Runs with LDA in GPAW are used to find the pressure at which LiZnPS4 (I-4) reaches a minimum direct gap of 2.813 eV. A deviation of up to 0.008 eV is accepted. The structures used here come from an earlier relaxation with PBEsol. Calculations are available only at 0, 1.5, 3 and 4.5 GPa.

Run 1 is at 0 GPa and gives 2.923 eV. The first run used an extreme setting. Its value was too high. Only settings on one side remain. The next run uses 1.5 GPa. It gives 2.869 eV. The straight line through the last two points gives 3.1 GPa. The nearest possible setting is 3 GPa. There the value is 2.811 eV. This meets the target. At 3 GPa the value is 2.811 eV. The search took three runs.